**Films with (100) faces: locating a target minimum direct gap**

The target is a minimum direct gap of 0.612 eV, within 0.100 eV, among 8 films with (100) faces. Each candidate is calculated in turn with PBEsol, using Quantum ESPRESSO 7.5. Each candidate's mean nearest-neighbour distance, taken from earlier calculations, is shown in the following table.

```
candidate	crystal structure	film	mean nearest-neighbour distance (Å)
La3Ga3Se2O7(100)	–	8 Å, Se at the surface	2.09
AlGaInN3(100)	C2/m	22.5 Å	2.06
ZrHfO4(100)	Cmmm	13.7 Å	2.01
ScNbO4(100)	Pmn2_1	6.8 Å	1.89
SrTiO3(100)	I4/mcm	5.5 Å	1.96
Sr2Bi(100)	I4/mmm	5.0 Å	3.31
CaSO4(100)	Cmcm	3.5 Å	1.63
In5Sb2As3(100)	I-4m2	8.9 Å	2.68
```

Earlier results for films with (100) faces show that those with a larger mean nearest-neighbour distance mostly have a smaller minimum direct gap. This guides the choice among the candidates. A first calculation, for La3Ga3Se2O7(100), yields 1.129 eV. Too high a value calls for a larger mean nearest-neighbour distance. The candidate In5Sb2As3(100), with 2.68 Å, is calculated next and gives 0.613 eV. This crystal matches the target of 0.612 eV and is the one that was looked for. The search ends after two runs.